Calculations with EAM in LAMMPS were used to find at which biaxial strain in the (10-10) plane the mean nearest-neighbour distance of Co3Ni4Cu (P3m1) came to 2.451 Å, within 0.004 Å. The available settings were limited to -3, -2, -1 and 0 %, and no runs were made at other values.

The search began at 0 %, where the calculation gave 2.498 Å.

−1 % was tried next and gave 2.474 Å. It had been chosen because the value was too high and because stretching a crystal usually moves its atoms apart.

The straight line through the two most recent results crossed the target near −2.0 %. At −2 %, the nearest available setting, the result was 2.449 Å.

The result lay within the tolerance around the target of 2.451 Å, so no further run was made.